The aim is to find the biaxial strain in the (0001) plane at which the volume per atom of Ti3VAl2C2 (P3m1) reaches 13.70 Å³, within 0.03 Å³. This is determined by calculations with MACE-MPA-0 in MACE. The admissible settings for a run are limited to -1, 0, +1 and +2 %.

The initial run is made at −1 % and gives 13.15 Å³. At this stage the result was too low. It is known that stretching a crystal usually gives it more volume. Accordingly, the search moved to +1 %, where the calculated value was 13.53 Å³. A linear estimate from the last two runs places the target near +1.9 %. The closest available setting is +2 %, which gives 13.72 Å³. This satisfies the tolerance. In total the search comprised three runs.

The runs described above are listed in the following table in the order in which they were carried out.

| strain (%) | volume per atom (Å³) |
|---|---|
| −1 | 13.15 |
| 1 | 13.53 |
| 2 | 13.72 |